Finding the share of Co replaced by Pd that gives Co4Ag5Sn3 (P3m1) the wanted density

The goal is to find the share of Co replaced by Pd at which the density for Co4Ag5Sn3 (P3m1) comes to 10.51 g/cm³, within 0.04 g/cm³. I ran PBEsol calculations in VASP at several settings. For reference, the setup only allows runs at 0, 25, 50, 75 and 100 %.

The first setting tried is 25 %, which gives 10.16 g/cm³. That's too low, and from one run there's no telling which way to go, so the second run is at 75 %. It gives 10.52 g/cm³. This one is inside the tolerance, which ends the search.